Among 16 crystals that contain aluminium, one with a volume per atom of 21.81 Å³, within 0.80 Å³, is to be found. Candidates are calculated one by one with PBE+D3(BJ) in CP2K 2026.2. We already know the mean atomic mass of all candidates:

```
candidate       structure  mean atomic mass (u)
Al3Ga2InN6             Cm                  34.9
AlIn4Sb3As2            Cm                 100.1
AlH3O3         P2_12_12_1                  11.1
BaAlGe              P-6m2                  79.0
Al3BSbAs3            Ima2                  54.8
ZnAlInO4              R3m                  38.7
AlBN2                  Cm                  16.5
Li5AlAgSn             R3m                  36.0
Al2GaSb3            I-4m2                  81.5
AlBP2               P-4m2                  24.9
AlGa2In3As3P3        P31m                  69.0
MgAlInO4              R3m                  32.9
Al2Ga2SbP3           P3m1                  51.0
NaAlGa             P4/nmm                  39.9
AlGa2As3           P6_3mc                  65.2
GaAlP2               P3m1                  39.7
```

Earlier calculations on crystals that contain aluminium show that the volume per atom mostly increases with the mean atomic mass. This rule, which we apply only to crystals that contain aluminium, guides the choice. For the first candidate, NaAlGa, we obtain a volume per atom of 20.96 Å³. The value falls short, which points to a crystal with a higher mean atomic mass. For Al3BSbAs3 (mean atomic mass 54.8 u) the calculation yields 21.78 Å³. This is the crystal we were looking for, so the search ends after two runs.